The aim is to find the biaxial strain in the (010) plane at which Ti2SiGe (C2/m) has a volume per atom of 14.96 Å³, to within 0.03 Å³. Each trial setting is calculated with PBE using CP2K. Runs are available at -3.6, -2.4, -1.2 and 0 % and at no other settings.

At 0 %, the starting point, the calculation yields 15.51 Å³.

The value obtained so far is too high. Since stretching a crystal usually gives it more volume, the next run uses −2.4 %, which gives 15.11 Å³.

A straight line through the last two runs reaches the target at about −3.3 %. The nearest available setting is −3.6 %, which gives 14.95 Å³.

This is within the tolerance, so the search is complete.